Finding the biaxial strain in the (001) plane that gives GaIn2P3 (I-4m2) the wanted band gap

Using GPAW with HSE06@PBE, I searched for the biaxial strain in the (001) plane at which the band gap of GaIn2P3 (I-4m2) comes to 1.61 eV, within 0.01 eV. Before these calculations, the structures had been relaxed with PBEsol. The runs are limited to the following settings: -3, -2, -1 and 0 %.

At -3 % the result is 1.67 eV. The value from the first run is too high, and that run used the end setting of the range. So the only settings worth trying are on the opposite side. With -2 % the result is 1.65 eV. Drawing a straight line through the last two results puts the target near 0.0 %. I ran the nearest setting, 0 %, and got 1.58 eV. The last two runs, joined by a straight line, hit the target at roughly -0.9 %. -1 % is the nearest setting I can use, and it gives 1.61 eV. This one is inside the tolerance, and the search ends with four runs.